## Selecting from crystals that contain zinc by band gap

We seek, among 9 crystals that contain zinc, one with a band gap of 0.270 eV (tolerance 0.050 eV). Candidates are calculated one by one with rSCAN in VASP. Before these calculations, the structures were relaxed with HSE06. The mean atomic mass, already known for each candidate, is listed below.

```
candidate      structure  mean atomic mass (u)
Zn2SnO4             Cmmm                    45
Zn2Cu4SiGeS8          C2                    46
ZnCd2Se3      I2_12_12_1                    88
ZnSnAs2            I-42d                    83
Zn2PbO4             Cmmm                    57
ZnAl4As4Se           R3m                    55
Zn2SiSnP4            I-4                    50
ZnSe              P6_222                    72
ZnSnP2             I-42d                    62
```

We are guided by earlier results for crystals that contain zinc: where the mean atomic mass is higher, the band gap is mostly smaller. We begin with Zn2Cu4SiGeS8, which gives 1.345 eV. Since the value exceeds the target, we choose a higher mean atomic mass: ZnSnAs2 (83 u), which gives 0.278 eV. This is the crystal we were looking for, so the search ends here.